Out of 12 crystals of space group Imm2, we look for a crystal whose minimum optical phonon frequency comes to 41.1 cm⁻¹, allowing 6.0 cm⁻¹. Its minimum optical phonon frequency is computed candidate by candidate with LDA in VASP. Earlier calculations give the bulk modulus of each candidate, and these values are listed in the table below.

```
candidate,bulk modulus (GPa)
In3SbAsP,57.7
TaNbAs2,191.6
MgZn2Se3,63.6
TaNbBi2,132.2
TaNbN2,366.5
Al2Ga2InP5,85.5
Al3PN2,151.6
GaIn2Sb3,49.2
YScInN3,194.4
Al3As2P,79.9
Al2Ga2InAs5,71.6
Al4GaP5,89.7
```

For crystals of space group Imm2, earlier results suggest that the bulk modulus and the minimum optical phonon frequency tend to rise together: a higher bulk modulus mostly comes with a higher minimum optical phonon frequency. This guides the choice of candidates.

We start with TaNbBi2, for which the calculation gives 83.4 cm⁻¹. Since the value lies above the target, we turn to a crystal with a lower bulk modulus, namely MgZn2Se3 with 63.6 GPa, and obtain 66.5 cm⁻¹. Because the last value is too high, the next candidate should have a lower bulk modulus. GaIn2Sb3, at 49.2 GPa, is chosen and yields 42.2 cm⁻¹. This crystal is therefore the one the search was looking for.